**Search over pressure for a prescribed Poisson's ratio of In2Au (antifluorite)**

This section describes a search for the pressure that brings the Poisson's ratio of In2Au (antifluorite) to 0.370, within 0.001. All runs use PBEsol in VASP. The set of admissible settings is restricted to 0, 1, 2, 3 and 4 GPa.

An initial calculation at 0 GPa yields 0.357.
With the first run placed at the limit of the range and its value below the target, the choice of direction is fixed. The workflow proceeds to 1 GPa, for which the result is 0.364.
Fitting a straight line to the two most recent runs gives an estimate of about 1.9 GPa. The nearest setting that can be used is 2 GPa, where the result is 0.370.
The result matches the target within the tolerance, and the workflow stops after three runs.